PtSb (NiAs type): the biaxial strain in the (0001) plane at which a target Fermi velocity is reached

For PtSb (NiAs type), the biaxial strain in the (0001) plane is to be found at which the Fermi velocity comes to 7.22 ×10⁵ m/s, with a tolerance of 0.06 ×10⁵ m/s. The runs are done with PBE in FLEUR. All structures had been relaxed beforehand, with r2SCAN. Only the settings -2, -1, 0, +1 and +2 % can be used for the runs.

The first run is made at 0 %, and 7.37 ×10⁵ m/s is obtained.

The value is too high. Since the direction is not yet known, +1 % is tried next, and 7.67 ×10⁵ m/s is obtained.

The value moved away from the target. A run on the other side, at -1 %, gives 7.08 ×10⁵ m/s.

A setting that meets the tolerance was not found. The results at -1 % and 0 %, which are neighbours among the available settings, lie on either side of 7.22 ×10⁵ m/s, and the one at -1 % is closest, with 7.08 ×10⁵ m/s. By linear interpolation, 7.22 ×10⁵ m/s would be reached at about -0.5 %.